## A worked example: the lattice parameter c of LaAl3C3 (P6_3/mmc) as a function of the pressure

Here we want to know what pressure brings the lattice parameter c of LaAl3C3 (P6_3/mmc) to 17.6761 Å, within a tolerance of 0.0200 Å. Each step is a calculation with PET-OMat-S using UPET. For this question, the allowed settings are 0, 3, 6 and 9 GPa. A run at any other setting is not possible.

As a first run, we take 0 GPa. This gives 17.9889 Å. So far the value is too high. Since pressure usually shortens the lattice parameters, the next setting should lie on the side this points to, so we try 6 GPa. It gives 17.7750 Å. From the last two runs, a linear estimate puts the target at roughly 8.8 GPa. We take 9 GPa, the nearest available setting, and obtain 17.6791 Å. This result is close enough to the target of 17.6761 Å, and the search stops here after three runs.